The question is at which biaxial strain in its plane the ionisation energy of SnSb2Te4 (single layer) reaches 5.158 eV, within 0.020 eV. I answered it with PBEsol calculations in Quantum ESPRESSO. The crystal structures were relaxed beforehand with PBE, not with the method used for these values. The settings available are -1.2, 0, +1.2 and +2.4 %. No other values can be run.

Starting at 0 %, the run gives 5.005 eV. Too low, but a single run doesn't show the trend. A second run at +1.2 % gives 5.092 eV. A linear estimate from the last two runs says about +2.1 %. So the next run is at +2.4 %, the nearest available, giving 5.154 eV. The result is within the tolerance around the target, which ends the search after three runs.